# Locating the pressure at which Ba2TiSnO6 (Fm-3m) attains a given minimum direct gap

We seek the pressure at which the minimum direct gap of Ba2TiSnO6 (Fm-3m) equals 3.026 eV to within 0.030 eV. The calculations use LDA as implemented in SIESTA. The geometries were taken from a preceding relaxation with r2SCAN. Runs are limited to 0, 3, 6 and 9 GPa, and no intermediate settings are available.

At 0 GPa, the starting point, the result is 2.799 eV. At the extreme setting used first, the value was too low. Settings on one side are therefore the only ones left, and 6 GPa was tried next. It gave 3.108 eV. A linear estimate from the last two results places the target near 4.4 GPa. We therefore run at 3 GPa, the closest available setting, and obtain 2.957 eV. The target of 3.026 eV falls between the results obtained for 3 GPa and 6 GPa, two adjacent settings, and both miss it by more than the tolerance. The search therefore ends with 3 GPa as the closest setting, at 2.957 eV. A straight line through the two results reaches the target near 4.4 GPa.